Goal: find which of 9 crystals of space group Im-3m that contain sulfur comes to a density of 6.29 g/cm³, within 0.10 g/cm³. I ran PBE in VASP, one candidate after another. The candidates, with their known mean atomic mass:

```
candidate  mean atomic mass (u)
SiS2                      30.74
GeS3                      42.20
Si3S                      29.08
SnS4                      49.39
SbS4                      50.00
Zn4S                      58.72
LiS3                      25.78
Si4S                      28.88
Cd4S                      96.34
```

The choice follows a trend seen earlier among crystals of space group Im-3m that contain sulfur, where a higher mean atomic mass mostly goes with a higher density.

1. First candidate: Si3S, with 3.00 g/cm³.
2. Below the target, so I went to a higher mean atomic mass. Cd4S (96.34 u) gives 6.24 g/cm³.

That is close enough to 6.29 g/cm³, so the search ends with this crystal.